The question here is which share of Si replaced by Hf gives SiO2 (rutile) a lattice parameter c of 2.8476 Å, within 0.0300 Å. It is answered by a series of PBEsol calculations in the unnamed code. Calculations are available only at the settings 0, 25, 50, 75 and 100 %.

The first run, at 75 %, gives 3.0925 Å. Since the result is too high and its dependence on the setting is not yet known, a second calculation is made at 100 %, giving 3.2097 Å. A linear estimate from the last two results places the target near 23 %. The closest setting that can be used is 25 %, and it yields 2.8470 Å. This meets the target of 2.8476 Å within the tolerance, and the search concludes after three runs.